For Nb2CN (R-3m), the biaxial strain in the (10-10) plane was sought at which the volume per atom equals 11.26 Å³, within 0.01 Å³. The answer was obtained from SevenNet-0 calculations in SevenNet 0.13.0. The answer has to be looked for among -1, -0.5, 0, +0.5 and +1 %, since runs are possible at these settings only.

First, a run at 0 % was made, giving 11.32 Å³. It is known that stretching a crystal usually gives it more volume. With the current value too high, the search was therefore moved to −1 %, where 11.22 Å³ was found. The last two runs, joined by a straight line, reach the target at about −0.60 %. The run at −0.5 %, the nearest available setting, gave 11.27 Å³. The target of 11.26 Å³ is met within the tolerance, so no further runs were needed.